We want the strain along [11-20] under uniaxial stress at which LiNbO2 (P6_3/mmc) has a band gap of 1.62 eV, give or take 0.01 eV. The runs below use AM05 in VASP 6.6.1. Before these calculations, the structures had been relaxed with a different method, r2SCAN. The choice is limited to -3, -2, -1 and 0 %, so any answer has to be one of those.

I started at -1 %, which gives 1.56 eV. This falls short of the target. To find out which way to move, the next run is at -3 %, and it comes out at 1.44 eV.

Drawing a straight line through the last two points puts the target near 0.0 %. The closest setting I can use is 0 %, and it gives 1.62 eV. That meets the target within the tolerance, and the search ends here.